The task: find the biaxial strain in the (001) plane at which ZrHfTi2Si4 (Pm) has a density of 5.894 g/cm³, within 0.010 g/cm³. We calculate with PBE in SIESTA. We treat the settings as a discrete list: 0, +1.2, +2.4 and +3.6 %. A run at any value outside this list is not possible.

The first run, at 0 %, gives 6.059 g/cm³. The value so far is too high. Since stretching a crystal usually lowers its density, we move to +1.2 %, which gives 5.975 g/cm³. We fit a straight line to the last two runs and read off about +2.4 %. The run at +2.4 %, nearest to that, gives 5.893 g/cm³. This is within the tolerance, so the search stops here.